At which biaxial strain in the (001) plane does the band gap of AlGaO3 (C2/m) reach 3.370 eV, within 0.020 eV? We answer this with PBEsol calculations in Quantum ESPRESSO 7.5. The available settings are -0.75, 0, +0.75 and +1.5 %, and no others can be used for a run.

We start at 0 % and obtain 3.321 eV.

Since the result is too low and one run gives no direction, we add a run at -0.75 %. It gives 3.400 eV. Between -0.75 % and 0 % there is no further setting to try, and neither of them comes within the tolerance of the target, even though 3.370 eV lies between their results. The closer one is -0.75 %, giving 3.400 eV. Drawing a straight line between the two results, the target is reached at about -0.47 %.